An effective hole mass of 2.15 mₑ, within 0.08 mₑ, is the target for a search among 10 single layers. Each candidate is calculated in turn with LDA in SIESTA 5.4.2. The crystal structures had been relaxed beforehand with rev-vdW-DF2. The minimum direct gap of each candidate is known from earlier calculations and is listed below.

```
candidate	minimum direct gap (eV)
Ge2Sn2Se3S	1.17
WMoTe4	1.11
ZnSnTe2	1.20
MoTe2	1.12
ZrSnF6	4.93
BN	4.52
GeSnSe2	1.19
GeSiO3	4.73
WMoO6	2.05
MoSe2	1.53
```

Among single layers, a larger minimum direct gap has mostly gone with a larger effective hole mass in earlier results. The choice of candidate is guided by this. Calculation of the first candidate, GeSnSe2, yields 0.20 mₑ. A larger minimum direct gap is sought because the last value is too low. The candidate GeSiO3 (4.73 eV) is taken and gives 1.49 mₑ. As the last value lies below the target, ZrSnF6, with a larger minimum direct gap of 4.93 eV, follows. It yields 3.53 mₑ. For the target of 2.15 mₑ, the minimum direct gap of the wanted crystal is placed between 4.73 eV and 4.93 eV by the results so far and the search rule. No remaining candidate was found in this range. Of the three runs made, the closest result was given by GeSiO3, at 1.49 mₑ.